**Which of the crystals of three elements reaches the wanted transverse speed of sound**

Out of 11 crystals of three elements, one with a transverse speed of sound of 3.5 km/s is sought, within 0.1 km/s. Each candidate is calculated in turn with PET-MAD-S 1.6 in UPET 0.3.1.

The table below gives the mean nearest-neighbour distance of every candidate, taken from earlier calculations.

```
candidate         mean nearest-neighbour distance (Å)
Al5InP6 (Pmm2)                                 2.3820
AlInS3 (R32)                                   2.4569
SnPbF4 (P4/mmm)                                2.5306
CaPbF4 (R-3m)                                  2.4023
Si4GeC5 (R3m)                                  1.8909
SrCdF4 (R-3m)                                  2.3539
K6HgTe4 (P6_3mc)                               3.2218
BaSrGe6 (Fm-3m)                                3.2105
WMoO6 (P4/mmm)                                 1.8934
Ga4P3F3 (C2)                                   2.0558
GaCuTe2 (R3m)                                  2.5705
```

Previous results for crystals of three elements suggest a link: a larger mean nearest-neighbour distance mostly comes with a lower transverse speed of sound. The choice of candidates follows this.

First comes CaPbF4, with a transverse speed of sound of 2.3 km/s. The value lies below the target, so the next candidate needs a smaller mean nearest-neighbour distance. Ga4P3F3, with 2.0558 Å, gives 2.6 km/s. The result is below the target. A crystal with a smaller mean nearest-neighbour distance is next, Si4GeC5 at 1.8909 Å, and it gives 6.7 km/s. The last two results, on a straight line, point to a mean nearest-neighbour distance of about 2.0196 Å. Among those left, WMoO6 is closest with 1.8934 Å. Its result is 4.5 km/s. No match was found. Judging by the results so far and the rule behind the search, the mean nearest-neighbour distance of the wanted crystal should lie between 1.8934 Å and 2.0558 Å. No candidate left to try has a mean nearest-neighbour distance in that interval. The closest was Ga4P3F3, at 2.6 km/s.